Among 9 single layers, one is to be found whose electron affinity equals 5.186 eV within a tolerance of 0.040 eV. The candidates are calculated one after another, with r2SCAN+rVV10 in VASP. All structures used here had been relaxed beforehand, with r2SCAN+D3(BJ).

The table below lists the band gap of the candidates, taken from earlier calculations.

```
candidate    band gap (eV)
Sb4Te5Se             0.741
Ga2In4TeSe5          1.501
InS                  2.300
Bi2S3                1.415
HfSnSe2S2            0.282
MoSeS                1.688
SrBiS2F              1.110
BiSbTeSe2            1.131
W2SeS3               1.896
```

Earlier results for single layers show that those with a larger band gap mostly have a smaller electron affinity. This is used to guide the choice of the next candidate.

For Ga2In4TeSe5, taken first, the electron affinity comes out as 4.254 eV. A value below the target calls for a crystal with a smaller band gap. The choice falls on Sb4Te5Se (0.741 eV), which yields 4.295 eV. The value lies below the target. A candidate with a smaller band gap is therefore needed, and HfSnSe2S2, with 0.282 eV, is calculated, giving 6.196 eV. On the basis of the results obtained and the rule used to guide the search, the required crystal is expected to have a band gap between 0.282 eV and 0.741 eV. None of the candidates not yet calculated falls within this interval. The closest value found is that of Sb4Te5Se, 4.295 eV, and the search is therefore ended after three runs.